The task is to find the strain along [001] under uniaxial stress at which Sn2SeS (Pmm2) has a uniaxial stress of 0.18 GPa, allowing a deviation of 0.02 GPa. To do so, we perform calculations with SevenNet-0 in SevenNet. Only the settings -1.5, -0.75, +0.75 and +1.5 % are available for the calculations.

The first run, at -1.5 %, gives -0.27 GPa. The current value is too low. From physics we expect the following: more stretching needs more tensile stress. Following this, we continue with -0.75 % and obtain -0.13 GPa. The last two runs define a straight line, which crosses the target at approximately +0.91 %. At the nearest available setting, +0.75 %, we obtain 0.11 GPa. Assuming a straight line through the two most recent points, we expect the target at about +1.19 %. The run at +1.5 %, the nearest available setting, gives 0.19 GPa. This is within the tolerance of the target, so the search ends here after four runs.